# Selecting from crystals that contain germanium by Young's modulus

Sought: a crystal among 8 crystals that contain germanium with a Young's modulus of 225 GPa, to within 5 GPa. Calculations use SevenNet-l3i5 in SevenNet, one candidate after another.

The following values of volume per atom for the candidates come from earlier calculations.

| candidate | volume per atom (Å³) |
|---|---|
| GeSn2C (Cm) | 22.149 |
| Ru5Si4Ge (R-3m) | 12.970 |
| CoPtSi2Ge2 (R-3m) | 15.379 |
| ZrHfGe2O8 (I-4) | 10.707 |
| ZnCu2GeTe4 (Aem2) | 28.253 |
| MgAu4Ge (P-6m2) | 18.177 |
| Ni2PdPtGe4 (Pm) | 15.139 |
| Mg2SiGeO6 (Cc) | 11.746 |

For crystals that contain germanium, earlier results show that the Young's modulus is mostly lower when the volume per atom is larger, so the next candidate is chosen with that in mind.

Calculated first, CoPtSi2Ge2 gives a Young's modulus of 53 GPa. Too low, so the search moves to a smaller volume per atom. ZrHfGe2O8, at 10.707 Å³, gives 222 GPa. Its result matches the target of 225 GPa within the tolerance, and the search stops after two runs.